The question addressed here is at which strain along the line at right angles to a shortest lattice vector under uniaxial stress the electron affinity of InS (single layer) equals 4.24 eV to within 0.01 eV. Calculations with TPSS in VASP are used to answer it. Structural relaxation preceded the calculations and was carried out with PBEsol. The available runs are restricted to the settings -1.5, -0.75, 0, +0.75 and +1.5 %.

The first run, at -0.75 %, gives 4.27 eV. This is above the target, and a single run does not show in which direction to move. A second run is therefore made at +0.75 %. It gives 4.32 eV.

A straight line through the last two runs reaches the target at about -1.65 %. The nearest available setting is -1.5 %, which gives 4.24 eV. The value is within the tolerance of the target, so the search stops here, after three runs in total.